# Progress on finding a wanted Young's modulus among crystals with the zinc-blende structure

Which of 8 crystals with the zinc-blende structure has a Young's modulus of 65 GPa, within 5 GPa? We calculate the Young's modulus one candidate at a time with GFN1-xTB in tblite.

Earlier calculations provide the mean nearest-neighbour distance of each candidate, listed below.

```json
[
  {"candidate": "BeSe", "mean nearest-neighbour distance (Å)": 2.227},
  {"candidate": "CuI", "mean nearest-neighbour distance (Å)": 2.681},
  {"candidate": "CuCl", "mean nearest-neighbour distance (Å)": 2.385},
  {"candidate": "BP", "mean nearest-neighbour distance (Å)": 1.981},
  {"candidate": "AlAs", "mean nearest-neighbour distance (Å)": 2.415},
  {"candidate": "SiGe", "mean nearest-neighbour distance (Å)": 2.468},
  {"candidate": "SiSn", "mean nearest-neighbour distance (Å)": 2.613},
  {"candidate": "TiC", "mean nearest-neighbour distance (Å)": 1.981}
]
```

The choice follows a trend from earlier results for crystals with the zinc-blende structure: where the mean nearest-neighbour distance is larger, the Young's modulus is mostly lower.

We start with BeSe, which gives 165 GPa. The result is too high, so we move to a crystal with a larger mean nearest-neighbour distance: SiGe, with 2.468 Å. It gives 100 GPa. By linear estimate from the last two results, the target lies near a mean nearest-neighbour distance of 2.598 Å. The closest remaining candidate, SiSn at 2.613 Å, gives 64 GPa. This crystal is the one the search looks for, so it ends here.